Which of 11 crystals of two elements has a mean nearest-neighbour distance of 2.02 Å, within 0.04 Å? We calculate the mean nearest-neighbour distance with CHGNet 0.3.0 in the chgnet package, one candidate at a time. Here are the candidates with their mean atomic mass, which is known in advance.

```
candidate    structure  mean atomic mass (u)
RhPb            P6/mmm                155.06
NbO2          I4_1/amd                 41.63
MoN          NiAs type                 54.98
Ge5Sn3           P-43m                 89.91
W3Mo4             Fmmm                133.62
RuSe2           rutile                 86.34
MnO2            P4_2nm                 28.98
Ge3N4             P31c                 39.13
SiGe       zinc blende                 50.36
YPt2       cubic Laves                159.69
PtIr           WC type                193.65
```

For crystals of two elements, a higher mean atomic mass has mostly gone together with a larger mean nearest-neighbour distance in earlier results, and this helps us decide which candidate to try.

The search starts with MnO2, which gives 1.92 Å. Too low. The next choice is NbO2, with a higher mean atomic mass of 41.63 u, and it yields 2.03 Å. The search ends here, as this crystal matches what we were looking for.